This entry looks for a lattice parameter a of 5.7563 Å, to within 0.0500 Å, among 10 crystals of space group I4_1/a, calculating one candidate at a time with PBEsol in VASP 6.6.1.

The mean atomic mass of each candidate is already known and is listed below.

| candidate | mean atomic mass (u) |
|---|---|
| CaWS4 | 58.69 |
| LiYF4 | 28.64 |
| AuSn4 | 134.36 |
| BiPO4 | 50.66 |
| BiAsSe4 | 99.96 |
| KTcO4 | 33.35 |
| BaWS4 | 74.90 |
| SrWS4 | 66.62 |
| BiAsO4 | 57.98 |
| AgO | 61.93 |

For crystals of space group I4_1/a, past results show a higher mean atomic mass usually together with a larger lattice parameter a. Candidates are picked accordingly. A first calculation on BiAsO4 returns 5.1070 Å. With the value too low, BiAsSe4 comes next for its higher mean atomic mass of 99.96 u, and it gives 6.4016 Å. The two most recent results, joined by a straight line, point to a mean atomic mass of roughly 79.03 u. BaWS4, with 74.90 u, is the nearest remaining candidate, and its calculation gave 6.3883 Å. With the value too high, CaWS4 comes next for its lower mean atomic mass of 58.69 u, and it gives 6.1425 Å. Ending the search at this point. The runs made so far, read together with the search rule, place the mean atomic mass of the wanted crystal between 57.98 u and 58.69 u. No candidate left untried has a mean atomic mass in that interval. The nearest we came was CaWS4's value of 6.1425 Å.